We seek the biaxial strain in the (001) plane that brings the density of Cs2MnFeS4 (Imm2) to 3.743 g/cm³. The tolerance is 0.009 g/cm³. Calculations use PBE in SIESTA 5.4.2. Calculations are available only at -3, -2, -1 and 0 %.

At -2 %, the result is 3.673 g/cm³. Because stretching a crystal usually lowers its density, a result that is too low points to -3 %. That setting gives 3.738 g/cm³. This value is close enough to 3.743 g/cm³. The search is complete after two runs.